The aim is to find the biaxial strain in the (001) plane at which the mean nearest-neighbour distance of TaNbAl2O8 (Cm) reaches 1.8857 Å, within 0.0007 Å. This is determined by calculations with PBE in VASP. The setting can take only the values -1.5, -0.75, 0, +0.75 and +1.5 %, and no others are available for calculation.

A first calculation at +1.5 % gives a value of 1.8875 Å.

At this stage the result was too high. It is known that stretching a crystal usually moves its atoms apart. Accordingly, the search moved to 0 %, where the calculated value was 1.8769 Å.

Since the target falls between the values at 0 % and +1.5 %, a run is made at +0.75 %, which lies between these settings. It yields 1.8841 Å.

The target value, 1.8857 Å, falls between the results for +0.75 % and +1.5 %, which are neighbouring settings. Neither result lies within the tolerance, and the search therefore found no suitable setting. The setting +0.75 % comes closest, with 1.8841 Å, and a linear estimate places the target near +1.10 %.